The question is at which biaxial strain in the (10-10) plane the density of CuH (wurtzite) reaches 6.884 g/cm³, within 0.010 g/cm³. I answer it with PBEsol calculations in VASP 6.6.1. The available runs cover -2, -1, 0, +1 and +2 %, with nothing in between.

Starting at 0 %, I get a value of 6.942 g/cm³.

At this point the result is too high, and stretching a crystal usually lowers its density. That points to +1 %, and the run there gives 6.889 g/cm³.

That result is close enough to 6.884 g/cm³, and the search ends after two runs.